A crystal is sought among 11 crystals that contain scandium whose formation energy lies within 0.070 eV/atom of -2.747 eV/atom. The candidates are calculated in turn with PBEsol, run in VASP 6.6.1. Earlier calculations have already determined the mean nearest-neighbour distance of each candidate. These values are listed here.

```
candidate    structure  mean nearest-neighbour distance (Å)
SrCaScReO6        R-3m                                2.109
Sc2ZrAs2SeS       Pmm2                                2.619
YSc3AlN5            Cm                                2.166
ScV2GaO8           P-1                                1.809
KScI2N2         P4/mbm                                2.309
Sc5AlN6           P2/m                                2.186
YScGa2N4          Cmmm                                2.222
Sc3AlC           Pm-3m                                2.421
ScZr2TlO6         Amm2                                2.021
CsRbScTlCl6      F-43m                                2.799
ScHf2AuO6         Pmm2                                2.011
```

The choice is guided by a trend seen in earlier results for crystals that contain scandium: where the mean nearest-neighbour distance is larger, the formation energy is mostly higher.

The first candidate is Sc2ZrAs2SeS. Its formation energy comes out as -1.320 eV/atom. A candidate with a smaller mean nearest-neighbour distance should bring the value down. The next one is SrCaScReO6, whose mean nearest-neighbour distance is 2.109 Å, and it gives -2.707 eV/atom. The search ends here after two runs: this crystal meets the target.